Searching crystals that contain arsenic for a wanted elastic constant C33

The question is which of 12 crystals that contain arsenic has an elastic constant C33 of 127 GPa, within 10 GPa. It is answered by calculating the elastic constant C33 of the candidates one by one, with PBEsol in VASP. The table below gives the mean nearest-neighbour distance for each candidate, as obtained in earlier calculations.

```
candidate    structure  mean nearest-neighbour distance (Å)
Sr2AsBr           R-3m                                3.111
BaCd2AsP          P4mm                                2.749
Ga4SbAsP2        P-42m                                2.425
B4AsP3           I-42m                                1.969
AlGa2AsP2        I-4m2                                2.382
In3AsP2          I-4m2                                2.566
HfCdAs2O8        I-4m2                                1.793
Al2Ga2SbAs3        R3m                                2.476
GaIn2AsP2        I-4m2                                2.483
LiBeAs          P4/nmm                                2.425
MnNiAs2O6          R3m                                1.871
Sc2AsSe           R-3m                                2.687
```

The choice of candidates can be guided by earlier results for crystals that contain arsenic. In those, the elastic constant C33 was mostly lower when the mean nearest-neighbour distance was larger.

The first candidate is In3AsP2, for which an elastic constant C33 of 89 GPa is obtained. A smaller mean nearest-neighbour distance should bring the value up, so Ga4SbAsP2 is chosen, with 2.425 Å. Its result is 111 GPa. A linear estimate from the last two results gives a mean nearest-neighbour distance of about 2.322 Å for the target. Among those left, AlGa2AsP2 is nearest with 2.382 Å. It gives 122 GPa. With this crystal the target is reached, so no further candidates need to be calculated.